# Reaching a set mean nearest-neighbour distance in Ga2B3As2N3 (Cm) by changing the pressure

Target: a mean nearest-neighbour distance of 1.7364 Å for Ga2B3As2N3 (Cm), with a tolerance of 0.0010 Å. We vary the pressure and calculate each case with MACE-MPA-0 in MACE 0.3.16. The available runs are at 0, 2, 4 and 6 GPa only.

Starting from 0 GPa, we obtain 1.7448 Å. So far the result is too high. The physics helps here: pressure usually brings the atoms closer together. Following that, we run 4 GPa and obtain 1.7340 Å. With the target between 0 GPa and 4 GPa, we pick 2 GPa in the middle range and get 1.7393 Å. 2 GPa and 4 GPa are neighbouring settings, and the target of 1.7364 Å lies between their results. Neither result is within the tolerance, though. The closer one is 4 GPa, at 1.7340 Å. A straight line between the two results reaches 1.7364 Å at about 3.1 GPa.